Calculations with VASP, using PBE, are performed candidate by candidate in order to find which of 13 crystals of four elements has a longitudinal speed of sound of 6.330 km/s, within 0.200 km/s. The candidates, together with their mean atomic mass, already known, are set out below.

```
candidate          mean atomic mass (u)
YSc2InN4 (P2/m)                      44
CsRbSnI6 (F-43m)                    122
Sr2ZrTiO6 (Fm-3m)                    41
Cs2Rb2PI (R-3m)                      99
TaNbTeC (Imm2)                      103
MgZn2Se2S (P-3m1)                    58
Ga5Sb2As2P (Imm2)                    77
Li2NbPO6 (R3)                        23
NiPtRh2Pb8 (P422)                   176
Ba2YbSbO6 (Fm-3m)                    67
LuGaIn2O6 (P-6m2)                    57
AlGa4InAs6 (C222)                    73
LaY2ScO6 (R3)                        46
```

Earlier results for crystals of four elements show that those with a higher mean atomic mass mostly have a lower longitudinal speed of sound, and this guides the choice of candidate. We begin with NiPtRh2Pb8, which gives 2.927 km/s. Being too low, the result points towards a lower mean atomic mass. The choice falls on TaNbTeC (103 u), which gives 5.097 km/s. A linear estimate places the target at a mean atomic mass of about 62 u, and the remaining candidate nearest to it is MgZn2Se2S, whose mean atomic mass is 58 u. Its result is 4.874 km/s. That MgZn2Se2S moves the result away from the target indicates that the mean atomic mass is only a partial guide. The search is continued. The next candidate, Li2NbPO6, has a lower mean atomic mass, namely 23 u, since the last result was too low. Its value is 6.133 km/s. As the value lies within the tolerance of the target, this crystal is the one sought, found after four runs.